The aim is the strain along [100] under uniaxial stress that brings the band gap of WMo3O12 (Pm) to 2.834 eV within 0.030 eV. The calculations use HSE06 in the unnamed plane-wave code. The geometries entering these calculations had been relaxed with rVV10. Calculations are available only at -1, 0, +1 and +2 %.

A first run at 0 % returns 2.599 eV. With the value too low and only one point available, the direction is unclear. A second run at -1 % gives 2.363 eV. A straight line through the last two runs reaches the target at about +1.0 %. The nearest available setting, +1 %, gives 2.817 eV. This result lies within the tolerance, which ends the search after three runs.